### Adjusting the biaxial strain in the (0001) plane to reach a wanted maximum zone-centre phonon frequency without LO shift in Si3GeC4 (P3m1)

Our target is a maximum zone-centre phonon frequency without LO shift of 902.6 cm⁻¹ for Si3GeC4 (P3m1), with a tolerance of 0.8 cm⁻¹. The quantity to vary is the biaxial strain in the (0001) plane. Calculations are done with PBEsol in Quantum ESPRESSO. The allowed settings are -1.5, -1, -0.5 and 0 %, and no others.

We begin at 0 %. The result is 897.8 cm⁻¹.

A first result below the target at the outermost setting leaves only one direction open. The search therefore turns to -0.5 % and finds 902.6 cm⁻¹.

This lies within the tolerance, so we are done.